We search for the biaxial strain in its plane at which the film height of Si3H (single layer) reaches 9.991 Å within 0.008 Å, using LDA calculations in GPAW 26.7.0. The available settings are limited to -2, -1, 0, +1 and +2 %.

We start at 0 % and obtain 10.031 Å. The result lies above the target, so we probe -1 % to see which way the value moves. This run gives 10.072 Å. A straight line through the last two runs reaches the target at about +1.0 %. The nearest available setting is +1 %, which gives 9.994 Å. The search therefore ends after three runs, since the result falls within the tolerance.

The table that follows gives each run described above, in chronological order.

```
strain (%),height (Å)
0,10.031
-1,10.072
1,9.994
```